Target ionisation energy within films with (001) faces that contain nitrogen

Using PBE in VASP 6.6.1, candidates from 12 films with (001) faces that contain nitrogen are calculated in turn to find an ionisation energy of 3.539 eV, within 0.070 eV. Earlier calculations give the mean nearest-neighbour distance of every candidate:

```
candidate      crystal structure                     film  mean nearest-neighbour distance (Å)
Nb3N5(001)                  Cmcm                    5.2 Å                                 1.94
ScN(001)               rock salt                   11.2 Å                                 2.21
Ta3N5(001)                  Cmcm                   10.3 Å                                 1.96
LuScN2(001)                    –  10 Å, Sc at the surface                                 2.21
ScAlGaN3(001)                  –  13 Å, Ga at the surface                                 2.03
GaN(001)               rock salt                   12.8 Å                                 2.12
ScAlInN3(001)                  –  13 Å, In at the surface                                 2.12
LuN(001)               rock salt                    7.1 Å                                 2.31
YScAlN3(001)                   –   13 Å, Y at the surface                                 2.10
YN(001)                rock salt                    9.8 Å                                 2.35
YSc4N5(001)                 I4/m                    6.9 Å                                 2.22
AlN(001)               rock salt                    6.1 Å                                 2.02
```

In films with (001) faces that contain nitrogen, mean nearest-neighbour distance is a useful guide, since earlier results mostly pair a larger mean nearest-neighbour distance with a lower ionisation energy.

1. The first candidate is Nb3N5(001). Its ionisation energy comes out as 5.386 eV.
2. Since the value is too high, ScN(001) is tried next for its larger mean nearest-neighbour distance of 2.21 Å. It gives 3.550 eV.

That matches the target of 3.539 eV within the tolerance. Search done after two runs.